# Setting the mean nearest-neighbour distance of CoPd (C2/m) by variation of thickness of a film with (100) faces

Target for this series: a mean nearest-neighbour distance of 2.496 Å for CoPd (C2/m), within 0.001 Å, by adjusting the thickness of a film with (100) faces. Calculations are done with PET-OMat-S in UPET. It should be recorded that runs were possible at 4.4, 8.7, 13.1 and 17.4 Å and at no other settings.

The series began at 13.1 Å, with a result of 2.488 Å.

As the value is too low and the direction is not yet known, a second point was calculated at 17.4 Å. The result was 2.496 Å. This result falls within the accepted tolerance around the target of 2.496 Å. No further setting was tested.